This protocol describes a search through 13 crystals with the zinc-blende structure for a shear modulus of 195.7 GPa, within 5.0 GPa. The candidates are calculated one by one with CP2K 2026.2 at the PBE+D3 level. The following table gives, for each candidate, the volume per atom as found in earlier calculations.

```
candidate,volume per atom (Å³)
LaAs,39.12
GaBi,32.93
GaAs,23.50
CdTe,35.01
AlAs,23.17
LuS,26.01
BAs,13.78
LiBr,24.17
GaN,11.71
InN,16.06
CdSe,28.83
SiC,10.36
CdS,25.36
```

To guide the choice, we rely on a trend seen in earlier results for crystals with the zinc-blende structure: where the volume per atom is larger, the shear modulus is mostly lower.

1. The first candidate is CdTe. Its shear modulus comes out as 12.7 GPa.
2. That is too low, so a crystal with a smaller volume per atom is next: SiC, with a volume per atom of 10.36 Å³. It gives 195.0 GPa.

This crystal is therefore the one we were looking for, and the search ends after two runs.